## Searching crystals that contain silicon for a wanted effective hole mass

We search 11 crystals that contain silicon for an effective hole mass of 1.73 mₑ, within 0.08 mₑ, and calculate the effective hole mass for one candidate at a time with LDA in VASP 6.6.1. For the geometry, we rely on a prior relaxation with r2SCAN.

Earlier calculations give the minimum direct gap of each candidate, as listed below.

| candidate | minimum direct gap (eV) |
|---|---|
| Sr3Si2Sb4 (C2/c) | 0.47 |
| Ca2SiGeO6 (Fm-3m) | 2.12 |
| TiSi3O8 (P3m1) | 4.28 |
| Si7PbC8 (Pm) | 0.99 |
| ZrSiC2 (P3m1) | 0.92 |
| HfSiS4 (I4_1/amd) | 1.75 |
| Zn2SiSnO6 (R3) | 2.18 |
| Mg4SiGeO8 (P3m1) | 3.95 |
| Si7SnC8 (Pm) | 1.55 |
| TiSiC2 (P3m1) | 1.00 |
| Zr3Si3N8 (R3) | 2.35 |

Among crystals that contain silicon, a larger minimum direct gap mostly goes with a larger effective hole mass, according to earlier results. This guides which candidate I pick next.

We start with ZrSiC2, whose effective hole mass comes out at 1.11 mₑ. Because the result is too low, we move to a larger minimum direct gap and choose Si7SnC8 (1.55 eV). Its result is 0.67 mₑ. Against the rule of thumb, Si7SnC8 takes us further from the target. The minimum direct gap alone does not decide the outcome, and we go on. With the result below the target, we turn to a larger minimum direct gap. The candidate Zr3Si3N8 has a minimum direct gap of 2.35 eV and gives 1.76 mₑ. The search stops here, after three runs, because this crystal meets the target closely enough.